Locating a required band gap among crystals that contain oxygen

Which of these 12 crystals that contain oxygen reaches a band gap of 7.9 eV, within 0.2 eV? Candidates are calculated singly with G0W0@PBE in VASP. All crystal structures had first been relaxed with PBEsol.

The table below lists the mean atomic mass of each candidate, known in advance.

| candidate | structure | mean atomic mass (u) |
|---|---|---|
| GeSnO4 | P2_1/c | 43 |
| YGaCu2O4 | P-3m1 | 44 |
| ZrSi2O6 | C2 | 27 |
| TaO2F | P4/mmm | 58 |
| Li2ScInO4 | P-3m1 | 30 |
| ScGaCu2O4 | P-3m1 | 38 |
| SiGeO4 | I-4 | 27 |
| ScAl3O6 | R3 | 22 |
| AlHO2 | Pmn2_1 | 15 |
| ZrHfO4 | P2_1 | 56 |
| NbAlO4 | P2/c | 31 |
| Mg3ZnO4 | C2/m | 25 |

Guide: in earlier results for crystals that contain oxygen, the band gap is mostly smaller where the mean atomic mass is higher.

First, YGaCu2O4. Its band gap comes out as 1.7 eV.

To bring the value up, we choose a lower mean atomic mass. ScAl3O6 has 22 u and gives 8.0 eV.

This is the crystal sought, found after two runs.